Among 13 films that contain yttrium, we look for one with an ionisation energy of 5.8 eV, to within 0.1 eV. Each candidate is calculated in turn, with HSE06@PBE in GPAW. Before these calculations, the crystal structures were relaxed with a different method, PBE.

Here is the band gap for each candidate, taken from earlier calculations.

```
candidate         crystal structure                     film  band gap (eV)
Y2Al2SeO5(11-20)                  –  11 Å, Se at the surface          3.893
Y2Si2SO6(110)                     –   11 Å, S at the surface          5.421
LuYO3(11-20)                   P3m1                    7.2 Å          4.309
Y2SO2(11-20)                  P-3m1                    5.7 Å          3.226
LaYO3(11-20)                   P3m1                    5.7 Å          3.833
Y2Si3N4O3(100)              P-42_1m                   11.5 Å          2.871
YInB2N4(010)                     Cm                    5.8 Å          1.887
Y2Si2O7(110)                   C2/m                    5.4 Å          5.359
YAlGaN3(100)                   P2_1                   10.2 Å          2.937
KYS2(11-20)                    R-3m                    6.1 Å          3.048
YAl3N4(010)                      Cm                    8.2 Å          2.988
YGa3O6(0001)                      –    9 Å, Y at the surface          2.934
KNaY2F8(11-20)                    –   8 Å, Na at the surface          8.532
```

We can use a trend from earlier results. For films that contain yttrium, the ionisation energy is mostly higher where the band gap is larger. We begin with YAl3N4(010), which gives 5.1 eV. Below the target, so we choose LaYO3(11-20), whose band gap of 3.833 eV is larger, and obtain 5.0 eV. For LaYO3(11-20), the value went the wrong way despite the rule of thumb. Clearly the band gap does not decide everything, and the search continues. Since the result is below the target, we pick LuYO3(11-20), with a larger band gap of 4.309 eV. Result: 5.8 eV. That matches 5.8 eV within the tolerance, so this crystal is our answer.